Choosing the biaxial strain in the (100) plane for a wanted reflectance at 589 nm of CuBSe2 (I-42d)

Target: a reflectance at 589 nm of 35.60 % for CuBSe2 (I-42d), within 0.04 %. The biaxial strain in the (100) plane is varied in PBEsol runs with VASP 6.6.1. Runs are possible only at -0.5, 0, +0.5 and +1 %.

The search starts at 0 %, which gives 35.02 %.
Too low. One run gives no direction, so the second is at +0.5 %, giving 35.31 %.
A straight line through the two latest runs hits the target at about +1.00 %. At +1 %, the nearest available setting, the result is 35.62 %.
That is close enough to the target of 35.60 %, and the search stops after three runs.